Calculations with MACE-MPA-0 in MACE are carried out at several settings of biaxial strain in the (001) plane in order to determine where the in-plane stress of Si2GeSnO8 (Pm) reaches −7.93 GPa, within 0.80 GPa. The set of admissible settings is restricted to -2, -1, +1 and +2 %.

The search begins at +1 %, where the result is 3.76 GPa.

At this stage the result is too high. It is known that more stretching needs more tensile stress. The search therefore moves to −2 %, where the calculated value is −7.90 GPa. The deviation from −7.93 GPa is within the tolerance. The search is therefore complete after two runs.